## Searching crystals that contain zirconium for a chosen Young's modulus

Our task is to find a crystal. It should have a Young's modulus of 166.76 GPa, within 10.00 GPa. The candidates are 14 crystals that contain zirconium, and we calculate them one by one with PET-OMat-S in UPET 0.3.1. We already know the formation energy for every candidate from earlier calculations. Here they are.

```
candidate      structure  formation energy (eV/atom)
ZrTa3C4             Pmm2                     -0.1871
Zr3VN4              Cmmm                     -1.5613
ZrTiSn2S8           C2/m                     -0.8365
ZrWTe8              P422                     -0.2783
ZrRuSi2           P4/mmm                     -0.3868
ZrHf2Si3N8            P1                     -1.1929
ZrMoSiC              R3m                     -0.3850
ZrNb2CN2            P3m1                     -1.0337
Zr5C2N3            P-6m2                     -0.9220
ZrTa5C6            P-3m1                     -0.7045
Zr3HfN4            Pm-3m                     -1.8123
ZrTi6PtSi8            Pm                     -0.6910
ZrTiSiGe            Pmmm                     -0.5163
ZrCoAs      half-Heusler                     -0.8774
```

For crystals that contain zirconium, a higher formation energy mostly goes with a lower Young's modulus. Earlier results show this. It helps us pick the next candidate. The first candidate is ZrMoSiC. Its Young's modulus comes out as 84.05 GPa. The result is below what we want. We turn to ZrTi6PtSi8, which has a lower formation energy of -0.6910 eV/atom. Its calculation gives 169.06 GPa. This crystal fits. The search is over.